For AlAs (zinc blende), the task is to locate the biaxial strain in the (111) plane that gives a minimum direct gap of 2.89 eV, with a tolerance of 0.01 eV. The runs are done with HSE06 in VASP. The geometries entering these calculations come from an earlier relaxation with r2SCAN. The calculations can only be run at the following settings: -1, -0.5, 0, +0.5 and +1 %.

The first run, at +0.5 %, gives 2.78 eV. We are below the target, and with only one run the way forward is not clear. At 0 % the value is 2.89 eV. With this value inside the tolerance, the search is complete after two runs.